# Adjusting the share of F replaced by H until NaF (rock salt) has the wanted mean nearest-neighbour distance

At what share of F replaced by H does NaF (rock salt) reach a mean nearest-neighbour distance of 2.3903 Å, to within 0.0040 Å? I run PBE calculations in SIESTA to answer that. Keep in mind that the setup allows 0, 25, 50, 75 and 100 % and nothing else.

Starting at 25 %, I get a value of 2.3705 Å.

That is too low, and one run does not tell me which way to go, so I make a second run at 0 %. It gives 2.3586 Å.

A straight line through the last two runs reaches the target at about 67 %. The nearest setting available is 75 %, and it gives 2.3996 Å.

From the last two runs, a linear estimate gives about 58 %. The nearest available setting is 50 %, and there I get 2.3794 Å.

Although 2.3903 Å falls between the results for the neighbouring settings 50 % and 75 %, neither of them comes within the tolerance, so the search ends without a match. Of the two, 75 % comes closest with 2.3996 Å, and interpolating linearly between them puts the target near 63 %.